## Tuning the mean nearest-neighbour distance of Zr3Ge3N8 (C2) by share of Ge replaced by Si

The aim is to determine at which share of Ge replaced by Si the mean nearest-neighbour distance of Zr3Ge3N8 (C2) reaches 1.8025 Å, within 0.0040 Å. This is addressed with calculations at the PET-OMat-S+D3(BJ) level in UPET 0.3.1. Calculations are available only at 0, 33.3, 66.7 and 100 %.

Initially, a run is made at 66.7 %. It returns 1.8118 Å. The value is too high, and one run alone does not indicate the direction of change. A second run at 100 % is therefore made, giving 1.8016 Å. The target of 1.8025 Å is thus reached at 100 %, where the calculation gives 1.8016 Å. By interpolation between the runs, the exact target of 1.8025 Å would correspond to about 97.1 %.